The task is to find, among 9 crystals of space group R3m that contain phosphorus, a crystal whose effective hole mass is 0.218 mₑ within 0.004 mₑ. The calculations use PBE in Quantum ESPRESSO 7.5. They are done one candidate at a time. Earlier calculations give the band gap of each candidate. The table lists these values.

<table>
<tr><th>candidate</th><th>band gap (eV)</th></tr>
<tr><td>Al5In2As5P2</td><td>0.7</td></tr>
<tr><td>Al2In3As2P3</td><td>0.5</td></tr>
<tr><td>Al4As3P</td><td>1.4</td></tr>
<tr><td>Al2Ga3AsP4</td><td>1.3</td></tr>
<tr><td>Ga3InP4</td><td>0.9</td></tr>
<tr><td>Ga5As2P3</td><td>0.8</td></tr>
<tr><td>Ga7AsP6</td><td>1.2</td></tr>
<tr><td>Al4AsP3</td><td>1.3</td></tr>
<tr><td>Al4SbAs2P</td><td>0.6</td></tr>
</table>

Earlier results on crystals of space group R3m that contain phosphorus help here. Where the band gap is larger, the effective hole mass is mostly larger. The next candidate is chosen on this basis.

1. We start with Al2In3As2P3. The result is 0.152 mₑ.
2. We are below the target. We pick a crystal with a larger band gap. That is Ga3InP4, with 0.9 eV, and it gives 0.204 mₑ.
3. Below the target, so we move to a larger band gap. Ga7AsP6 (1.2 eV) yields 0.219 mₑ.

This is the crystal we wanted. No further candidates are needed.